Among 10 crystals of space group C2/m, a crystal with a formation energy of −1.16 eV/atom, within 0.04 eV/atom, is sought. The candidates are calculated individually with r2SCAN+D3(BJ) in the unnamed plane-wave code.

The table below lists the volume per atom of each candidate, taken from previous calculations.

| candidate | volume per atom (Å³) |
|---|---|
| BiAsTe3 | 32.009 |
| ZrTiS4 | 20.932 |
| Hf2Te3S | 30.309 |
| MgAs2O6 | 12.048 |
| TaBr3O | 24.740 |
| AlGa2Ag3O6 | 11.513 |
| VSnS4 | 20.519 |
| MgP2O6 | 10.950 |
| MgSb2O6 | 12.171 |
| MgBi2O6 | 13.457 |

Among crystals of space group C2/m, a larger volume per atom has in earlier results mostly gone together with a higher formation energy. The search makes use of this tendency.

The first candidate is TaBr3O, with a formation energy of −1.81 eV/atom. Since the value falls short of the target, the next candidate has a larger volume per atom. This is BiAsTe3 (32.009 Å³), which yields −0.09 eV/atom. The value lies above the target. Moving to a smaller volume per atom, the next choice is Hf2Te3S (volume per atom: 30.309 Å³), with the result −1.19 eV/atom. This crystal therefore meets the requirement, and the search concludes after three runs.